**Al2InF9 (P4/mmm): setting the band gap by pressure**

The question is which pressure brings the band gap of Al2InF9 (P4/mmm) to 4.5 eV, within 0.1 eV. Calculations with LDA in CP2K 2026.2 answer it. Runs are possible only at 0, 1.5, 3 and 6 GPa.

First setting: 0 GPa. Result: 4.2 eV.

The first setting lay at the edge of the range. The resulting value was too low. The search could only continue in one direction. It continued with 1.5 GPa. The value there is 4.3 eV.

Right direction, too small a step. The next setting is 3 GPa. It yields 4.5 eV.

This is within the tolerance. The search ends.